Aim: among 13 crystals of space group Imm2, find one with a transverse speed of sound of 3.006 km/s, within 0.070 km/s. Candidates are calculated one by one with PBEsol in the unnamed plane-wave code. Below are the candidates and their already known mean atomic mass.

<table>
<tr><th>candidate</th><th>mean atomic mass (u)</th></tr>
<tr><td>AlGaBSb3</td><td>78.8</td></tr>
<tr><td>AlGaInAs3</td><td>72.7</td></tr>
<tr><td>Li3CoNi5Ge3</td><td>49.3</td></tr>
<tr><td>Ga5As4P</td><td>67.9</td></tr>
<tr><td>TiTaWC3</td><td>74.8</td></tr>
<tr><td>Ti2RuMoN2</td><td>53.5</td></tr>
<tr><td>In5Sb2P3</td><td>91.1</td></tr>
<tr><td>Ge3Sn3N8</td><td>49.0</td></tr>
<tr><td>Zn4BeTe2Se3</td><td>76.3</td></tr>
<tr><td>Mg2Zn2SiSnO8</td><td>32.4</td></tr>
<tr><td>Ga5As2P3</td><td>59.1</td></tr>
<tr><td>Al2Ga2InP5</td><td>46.3</td></tr>
<tr><td>ScGa2InO6</td><td>39.5</td></tr>
</table>

Earlier results suggest a rule for crystals of space group Imm2. Those with a higher mean atomic mass mostly show a lower transverse speed of sound, and the next candidate is picked accordingly.

First candidate: In5Sb2P3. It gives 2.244 km/s.

That is too low, so next comes a crystal with a lower mean atomic mass: AlGaInAs3, at 72.7 u. It gives 2.668 km/s.

Joining the last two points with a straight line gives a mean atomic mass near 58.0 u. Ga5As2P3, with 59.1 u, is nearest among the rest and gives 3.243 km/s.

A straight line through the two latest results meets the target at a mean atomic mass of about 64.7 u. Ga5As4P (67.9 u) is the nearest still untried, and it gives 2.973 km/s.

That result meets the target of 3.006 km/s, and the search stops after four runs.